## Screening crystals of space group Cmc2_1 for a target maximum zone-centre phonon frequency without LO shift

Calculations with PBEsol in the unnamed code are used to identify which of 11 crystals of space group Cmc2_1 has a maximum zone-centre phonon frequency without LO shift of 778.81 cm⁻¹, within 20.00 cm⁻¹. The candidates are treated one at a time. Earlier calculations provide the mean nearest-neighbour distance for each candidate, as given in the following table.

```json
[
  {"candidate": "Al2GaN3", "mean nearest-neighbour distance (Å)": 1.8987},
  {"candidate": "Ga2BP3", "mean nearest-neighbour distance (Å)": 2.0974},
  {"candidate": "Ba2MgAs2", "mean nearest-neighbour distance (Å)": 2.9087},
  {"candidate": "MgZn2S3", "mean nearest-neighbour distance (Å)": 2.3386},
  {"candidate": "Al3P2N", "mean nearest-neighbour distance (Å)": 2.0665},
  {"candidate": "MoP2", "mean nearest-neighbour distance (Å)": 2.2643},
  {"candidate": "CdHg2SeS2", "mean nearest-neighbour distance (Å)": 2.5480},
  {"candidate": "Zn2CdSeS2", "mean nearest-neighbour distance (Å)": 2.3755},
  {"candidate": "BaZnF4", "mean nearest-neighbour distance (Å)": 2.1057},
  {"candidate": "K2S3", "mean nearest-neighbour distance (Å)": 2.5068},
  {"candidate": "MgCd2Se3", "mean nearest-neighbour distance (Å)": 2.5919}
]
```

For crystals of space group Cmc2_1, earlier results indicate that the maximum zone-centre phonon frequency without LO shift is mostly lower where the mean nearest-neighbour distance is larger. The choice of the next candidate follows this. The first crystal calculated is Ba2MgAs2, with the result 253.18 cm⁻¹. Since the value is too low, a candidate with a smaller mean nearest-neighbour distance follows, namely Al3P2N with 2.0665 Å. The calculation gives 627.84 cm⁻¹. The result lies below the target. Moving to a smaller mean nearest-neighbour distance, the next candidate is Al2GaN3, at 1.8987 Å, and it gives 784.97 cm⁻¹. The search is complete, since this crystal meets the target, 778.81 cm⁻¹.